For Si2GeSn3N8 (Cm), the minimum direct gap is to reach 2.654 eV, within 0.010 eV. The pressure needed for this is found with HSE06 calculations in VASP. Before these calculations, the structures were relaxed with r2SCAN. Runs are available only at 0, 2.5, 5 and 10 GPa.

At 0 GPa, the first run gives 2.402 eV. Too low a result at the end of the range leaves only one direction open. The first run gave such a result. The next run therefore uses 5 GPa. It yields 2.545 eV. A linear estimate from the last two runs puts the target near 8.8 GPa. The closest available setting is 10 GPa, which gives 2.661 eV. This lies close enough to the target of 2.654 eV. The search stops after three runs.

The following table gives every run in this section, in the order in which it was carried out.

```
pressure (GPa)  minimum direct gap (eV)
0                                 2.402
5                                 2.545
10                                2.661
```